Among 12 crystals with the rock-salt structure that contain selenium, we look for one whose formation energy is -0.726 eV/atom, give or take 0.080 eV/atom, using r2SCAN in VASP to calculate one candidate after another. From earlier calculations, the volume per atom of each candidate is already known:

| candidate | volume per atom (Å³) |
|---|---|
| CdSe | 23.079 |
| GeSe | 22.155 |
| LaSe | 28.408 |
| PdSe | 18.133 |
| ZnSe | 18.833 |
| SnSe | 27.212 |
| CuSe | 16.626 |
| PbSe | 29.483 |
| YSe | 23.876 |
| ScSe | 20.439 |
| AlSe | 20.045 |
| NiSe | 15.205 |

Within crystals with the rock-salt structure that contain selenium, earlier results link a larger volume per atom to a lower formation energy in most cases. That link steers the choice. First up is GeSe, which gives -0.144 eV/atom. That is too high, so the next candidate should have a larger volume per atom: SnSe, at 27.212 Å³. It gives -0.412 eV/atom. The result lies above the target. We move to a crystal with a larger volume per atom, PbSe (29.483 Å³), and get -0.682 eV/atom. The value lies within the tolerance, which makes this crystal the answer to the search.